At which pressure does the minimum direct gap of AlAsO3 (R3m) reach 4.39 eV, within 0.01 eV? Calculations with PBE in VASP 6.6.1 answer the question. Calculations are available only at 0, 1.5, 3, 4.5 and 6 GPa.

At 0 GPa, the first calculation gives 4.52 eV.

At the first setting, which lies at the edge of the range, the value was too high. The search continues on the only side left, with 3 GPa, and the result is 4.45 eV.

A linear estimate from the two latest runs gives about 5.6 GPa. Running at 6 GPa, the closest available setting, yields 4.39 eV.

This meets the target of 4.39 eV within the tolerance, which ends the search.